This report tracks a search: we vary the strain along [010] under uniaxial stress for AlGa3O6 (Cm) until its minimum direct gap reaches 2.756 eV within 0.008 eV, calculating with PBEsol in VASP. We restrict the search to -2, -1, 0, +1 and +2 %, since the setup allows runs at these settings only.

The first run, at 0 %, gives 2.681 eV. Since the value is too low and one point gives no direction, we make a second run at -1 %. It yields 2.720 eV. By a linear estimate, the target lies at about -1.9 %. The run at -2 %, the nearest available setting, gives 2.756 eV. This is within the tolerance, so the search ends.